Among 12 crystals that contain barium, one with a formation energy of -3.17 eV/atom, within 0.08 eV/atom, is sought. Candidates are calculated one at a time with r2SCAN in the unnamed plane-wave code.

The table below lists the volume per atom of every candidate, taken from earlier calculations.

| candidate | structure | volume per atom (Å³) |
|---|---|---|
| Cs2Ba2Br3Cl3 | Pmm2 | 45.9 |
| Ba3MoO6 | C2/m | 16.9 |
| BaSrCu2Ge6 | Amm2 | 20.6 |
| BaNa2SiTe4 | I-42m | 35.2 |
| Ba3SrNb2Al2O12 | I4mm | 12.7 |
| BaSrGe2O6 | P4/mmm | 11.5 |
| Ba2Fe2Se2OF2 | I4/mmm | 19.1 |
| Ba2TaRuO6 | Fm-3m | 13.3 |
| Ba6Ni5O15 | R32 | 13.9 |
| Ba2CuTe3 | P-6 | 48.6 |
| Ba3Zr2S7 | I4/mmm | 26.9 |
| Ba2Sr2CaO5 | Cm | 18.2 |

Since earlier results for crystals that contain barium mostly pair a larger volume per atom with a higher formation energy, the search is steered accordingly.

For Ba3Zr2S7, the first candidate, the formation energy comes out as -2.21 eV/atom.

Since the result is too high, Ba3SrNb2Al2O12 is taken next, with its smaller volume per atom of 12.7 Å³. It gives -3.18 eV/atom.

This is the crystal in question, and no further candidates need be examined.